Target: a Debye temperature of 325 K within 3 K, among 8 crystals of space group Pmm2 that contain palladium. Each candidate is calculated in turn with EAM in LAMMPS.

The mean nearest-neighbour distance of each candidate is known from earlier calculations:

```
candidate    mean nearest-neighbour distance (Å)
FeNiPdPt                                   2.603
Co6NiPd                                    2.500
AgAuPd2                                    2.791
Fe2Ni3Pd2Pt                                2.549
Fe2Co2Ni3Pd                                2.517
Fe2Co3Ni2Pd                                2.510
Fe2Ni2PdPt3                                2.569
Co2Ni3Pd2Pt                                2.547
```

For crystals of space group Pmm2 that contain palladium, earlier results link a larger mean nearest-neighbour distance mostly to a lower Debye temperature. The search uses this to choose candidates.

First candidate: Fe2Ni3Pd2Pt, giving 308 K. To bring the value up, Fe2Co2Ni3Pd with a smaller mean nearest-neighbour distance (2.517 Å) is calculated next: 361 K. The last two results, joined by a straight line, reach the target at a mean nearest-neighbour distance of about 2.539 Å. Of the remaining crystals, Co2Ni3Pd2Pt with 2.547 Å is closest. It gives 321 K. Mean nearest-neighbour distance of the wanted crystal, as inferred from the results and the search rule: between 2.517 Å and 2.547 Å. No untried candidate lies in this range, so the search stops here. The closest value, 321 K, belongs to Co2Ni3Pd2Pt.